The question here is which of 13 films with (001) faces has an ionisation energy of 9.5 eV, within 0.1 eV. We calculate the ionisation energy one candidate at a time with PBE0@PBE in GPAW 26.7.0. Before any of this, the structures had already been relaxed with PBE.

Here is the band gap for each candidate, known from earlier calculations:

```json
[
  {"candidate": "ZrGeO4(001)", "crystal structure": "I4_1/a", "film": "8.0 Å", "band gap (eV)": 6.27},
  {"candidate": "AlPO4(001)", "crystal structure": "P2_1", "film": "9.0 Å", "band gap (eV)": 6.43},
  {"candidate": "KNaTe(001)", "crystal structure": "Pnma", "film": "9.4 Å", "band gap (eV)": 3.17},
  {"candidate": "Ta3N5(001)", "crystal structure": "Cmcm", "film": "20.7 Å", "band gap (eV)": 3.05},
  {"candidate": "Li2CO3(001)", "crystal structure": "C2/c", "film": "5.8 Å", "band gap (eV)": 7.37},
  {"candidate": "AgCl(001)", "crystal structure": "rock salt", "film": "5.6 Å", "band gap (eV)": 3.63},
  {"candidate": "SiGe(001)", "crystal structure": "C2/m", "film": "10.2 Å, H-capped", "band gap (eV)": 2.50},
  {"candidate": "SrI2(001)", "crystal structure": "Pnma", "film": "8.5 Å", "band gap (eV)": 4.05},
  {"candidate": "RuTe2(001)", "crystal structure": "Pa-3", "film": "9.7 Å", "band gap (eV)": 1.73},
  {"candidate": "TlCl(001)", "crystal structure": "rock salt", "film": "9.8 Å", "band gap (eV)": 4.51},
  {"candidate": "Ge3SeO5(001)", "crystal structure": "–", "film": "11 Å, Se at the surface", "band gap (eV)": 3.12},
  {"candidate": "BiS2(001)", "crystal structure": "C2/m", "film": "22.0 Å", "band gap (eV)": 2.47},
  {"candidate": "SnS2(001)", "crystal structure": "Fd-3m", "film": "7.9 Å", "band gap (eV)": 2.56}
]
```

Among films with (001) faces, earlier results show that a larger band gap mostly comes with a higher ionisation energy. This guides which candidate we try next.

First up is Ge3SeO5(001), with an ionisation energy of 7.5 eV. With the value below the target, ZrGeO4(001) is tried next for its larger band gap of 6.27 eV. The result is 9.2 eV. A straight line through the two latest results crosses the target at a band gap of about 6.83 eV. So we pick AlPO4(001), with 6.43 eV, and get 9.5 eV. This is the one, so we stop the search here.